### Matching a wanted effective electron mass within a set of crystals that contain tin

Among 15 crystals that contain tin, we look for one with an effective electron mass of 0.60 mₑ, to within 0.01 mₑ. Each candidate is calculated in turn with AM05, using SIESTA. For the structures themselves we relied on a previous relaxation with PBEsol.

The following table lists the band gap for each candidate, taken from earlier calculations.

\begin{tabular}{lr}
\hline
candidate & band gap (eV) \\
\hline
SnS2 (I-42d) & 1.923 \\
La2MnSnO6 (C2/m) & 0.584 \\
HfSi2SnO8 (Pm) & 2.135 \\
Si2SnO6 (C2) & 3.358 \\
SrSnO3 (Imma) & 1.721 \\
ZrHfSn2Pb4O12 (Amm2) & 2.231 \\
GeSn2N4 (P2\_1/m) & 0.600 \\
Zn2GeSn2O8 (C2/m) & 1.550 \\
Ba3SrSn4O12 (Pmm2) & 1.006 \\
Sr3Zr2SnO9 (P4/mmm) & 2.802 \\
SnSiO4 (P2) & 2.708 \\
BaSr3Sn4O12 (Pmm2) & 1.471 \\
SiGe3Sn2N8 (C2/m) & 0.905 \\
Cd2SiSnO6 (R3) & 1.590 \\
SrSn2PbO6 (I-42m) & 1.365 \\
\hline
\end{tabular}

Among crystals that contain tin, a larger band gap has mostly gone with a larger effective electron mass in earlier results. We use this to decide which candidate to try. Our first choice is HfSi2SnO8. The result is 0.46 mₑ. Since the value is too low, we pick a candidate with a larger band gap. That is Sr3Zr2SnO9, at 2.802 eV, which yields 0.42 mₑ. Sr3Zr2SnO9 did not behave as the rule of thumb predicts, since its result moved away from the target. So the band gap is not everything, and we continue. Since the value is too low, we pick a candidate with a larger band gap. That is Si2SnO6, at 3.358 eV, which yields 0.60 mₑ. This is the crystal we were looking for, and the search ends here.